The task is to find the pressure at which TiSi4C5 (R3m) has a lattice parameter c of 38.1515 Å, to within 0.0200 Å. Calculations with LDA, performed in GPAW 26.7.0, provide the answer. Runs are available at 0, 2, 4 and 6 GPa and at no other settings.

A first calculation is made at 0 GPa. The result is 38.4759 Å. Because the current value is too high and pressure usually shortens the lattice parameters, the setting is moved accordingly. The run at 2 GPa gives 38.3619 Å. According to a straight line through the last two points, the target lies at roughly 5.7 GPa. At 6 GPa, the nearest available setting, the value is 38.1468 Å. This result lies within the tolerance of the target, and the search ends here.